### Searching crystals of space group Pm for a given volume per atom

Which of these 9 crystals of space group Pm reaches a volume per atom of 15.4 Å³, to within 0.3 Å³? Candidates were calculated one by one, PET-OMat-S in UPET 0.3.1. The table lists the candidates and their mean atomic mass, which is known in advance.

```
candidate      mean atomic mass (u)
Ti2V2PdSi3                     48.5
Zr3HfNb2C3N3                   59.7
Pd2Ir2Si3Ge                    94.3
Fe9NiPdPt                      71.9
GaInAsN                        68.4
NiOs3Sb3As5                   114.1
Ti2Co3PtSi2                    65.5
AlGaCo2Cu2As2                  61.4
Au3Pd3Sn2                     143.4
```

The choice is guided by earlier results for crystals of space group Pm, where a higher mean atomic mass mostly came with a larger volume per atom.

1. Starting with Zr3HfNb2C3N3, the volume per atom comes out as 12.0 Å³.
2. Too low, so next a crystal with a higher mean atomic mass: Pd2Ir2Si3Ge (94.3 u), which gives 15.3 Å³.

This crystal meets the target within the tolerance. Total: two runs.